# The minimum direct gap of crystals of two elements: a search for a set value

The task is to find a crystal with a minimum direct gap of 6.6 eV, within 0.2 eV. There are 14 crystals of two elements to choose from. We calculate them one by one with r2SCAN+rVV10 in VASP. The crystal structures were relaxed beforehand with PBEsol. We start from the mean atomic mass, which is known for all candidates:

```
candidate  structure  mean atomic mass (u)
LuF3           P-3c1                    58
ScN        rock salt                    29
Bi2O3        P-42_1c                    93
Cs2S3         Cmc2_1                    72
CdSe        wurtzite                    96
K3Sb        P6_3/mmc                    60
ZrO2        P4_2/nmc                    41
BN         rock salt                    12
GaN        rock salt                    42
AlN         wurtzite                    20
WO3           P2_1/c                    58
Si3N4           P31c                    20
SiO2          P3_221                    20
NaSb          P2_1/c                    72
```

We choose the next candidate with a rule from earlier results. For crystals of two elements, the minimum direct gap is mostly smaller when the mean atomic mass is higher.

Our first choice is NaSb. The calculated minimum direct gap is 0.9 eV. This lies below the target. So we move to a lower mean atomic mass. BN has 12 u and gives 6.5 eV. This is the crystal we want. It took two runs to find it.